We want to find the strain along [100] under uniaxial stress at which BaSrZr2O6 (P4/mmm) has a density of 5.761 g/cm³, allowing a tolerance of 0.004 g/cm³. The calculations use rigid-ion Morse in LAMMPS. The calculations are restricted to the following settings: -0.75, 0, +0.75 and +1.5 %.

The initial setting is 0 %, and it gives 5.734 g/cm³. Because stretching a crystal usually lowers its density, a result that is too low tells us which side of the range to try next. We therefore choose −0.75 % and obtain 5.763 g/cm³. This is within the tolerance of the target, so the search ends here. For reference, interpolation between the runs gives about −0.698 % as the setting for exactly 5.761 g/cm³.